Which of 11 films with (110) faces has a surface energy of 1.52 J/m², within 0.07 J/m²? The surface energy is calculated with PBE in VASP 6.6.1 for one candidate at a time. The mean nearest-neighbour distance of every candidate is known from previous calculations and is collected in the following table.

| candidate | crystal structure | film | mean nearest-neighbour distance (Å) |
|---|---|---|---|
| SiO2(110) | C222_1 | 8.8 Å | 1.605 |
| GaBi(110) | zinc blende | 11.4 Å | 2.779 |
| W(110) | bcc | 4.5 Å | 2.615 |
| GaSb(110) | zinc blende | 17.6 Å | 2.682 |
| CsRb(110) | CsCl type | 12.2 Å | 5.064 |
| CuPd(110) | CsCl type | 8.5 Å | 2.590 |
| MgSnP2(110) | I-42d | 6.3 Å | 2.498 |
| AlFe2Co3(110) | P4/mmm | 4.0 Å | 2.369 |
| PtSnSe4(110) | Imma | 5.4 Å | 2.503 |
| AgPb(110) | CsCl type | 7.8 Å | 3.122 |
| NiAg2Pd(110) | Pmmm | 6.9 Å | 2.655 |

For films with (110) faces, previous results indicate that the surface energy is mostly lower where the mean nearest-neighbour distance is larger. The search uses this to select candidates. For GaBi(110), the first candidate, the calculated surface energy is 0.33 J/m². To raise the value, a crystal with a smaller mean nearest-neighbour distance is needed. SiO2(110), with 1.605 Å, gives 1.54 J/m². The value matches 1.52 J/m² within the tolerance, so this is the crystal sought.